Goal: find the biaxial strain in the (0001) plane at which the density of GeC (P3m1) reaches 6.120 g/cm³, within 0.020 g/cm³. Calculations with MACE-MPA-0 in MACE. Only -4.5, -3, -1.5 and 0 % are open for calculation.

The starting run, at 0 %, yields 5.676 g/cm³. As stretching a crystal usually lowers its density, a value that is too low calls for a step toward -3 %. That run gives 5.961 g/cm³. A straight line through the last two runs reaches the target near -4.7 %. Nearest available setting -4.5 % gives 6.109 g/cm³. The target is met within tolerance after three runs. No further runs.